For Ti2N (rutile), the volume per atom depends on the biaxial strain in the (001) plane. We look for the setting that gives 12.283 Å³, within 0.030 Å³, using LDA in SIESTA. Runs can only be made at 0, +1.2, +2.4 and +3.6 %.

Our first run is at 0 %. It yields 11.839 Å³. Here the result is too low. Since stretching a crystal usually gives it more volume, we can tell where to look rather than guess. The next run uses +2.4 %, and it yields 12.280 Å³. The result lies within the tolerance, so no further runs are needed.